We sought to identify which of 12 crystals of space group P3m1 that contain lead has a maximum zone-centre phonon frequency without LO shift of 422 cm⁻¹, to within 10 cm⁻¹, by calculating the maximum zone-centre phonon frequency without LO shift of one candidate at a time with PET-OMat-S in UPET 0.3.1.

Earlier calculations provide the volume per atom of each candidate. These are collected in the following table.

| candidate | volume per atom (Å³) |
|---|---|
| Cd2Pb2SeS3 | 31.8 |
| Pb8Te3Se4S | 39.3 |
| HgPbTeSe | 39.3 |
| Zn2Pb2SeS3 | 27.9 |
| PtSnPb4C4 | 20.2 |
| Ge2Pb3C | 28.7 |
| TiSnPb3C3 | 20.4 |
| Hg2Pb2SeS3 | 32.4 |
| Ge5Pb3 | 30.9 |
| Si5Ge5Pb2 | 25.1 |
| ZnSnPbSe3 | 33.1 |
| ZnHgPbSe3 | 31.1 |

The selection relied on a trend seen in earlier results for crystals of space group P3m1 that contain lead, in which a larger volume per atom usually accompanies a lower maximum zone-centre phonon frequency without LO shift.

1. The search started with Ge5Pb3, yielding 231 cm⁻¹.
2. Since the value was too low, Si5Ge5Pb2 was calculated next, its volume per atom of 25.1 Å³ being smaller. The result was 420 cm⁻¹.

As the value lies within the tolerance, this is the crystal sought, found after two runs.